For VGaC2 (P3m1), the question is which biaxial strain in the (0001) plane yields a density of 4.856 g/cm³, within 0.009 g/cm³. The answer is sought through PET-MAD-S 1.6 calculations performed with UPET. Only the settings 0, +1.2, +2.4 and +3.6 % are accessible to the calculations.

A first calculation is made at 0 %, with the result 5.031 g/cm³.

At this stage the result is too high. It is known that stretching a crystal usually lowers its density. The search therefore moves to +1.2 %, where the value is 4.978 g/cm³.

A straight line through the last two runs reaches the target at about +4.0 %. The nearest available setting, +3.6 %, gives 4.859 g/cm³.

This meets the target within the tolerance. The search concludes after three runs.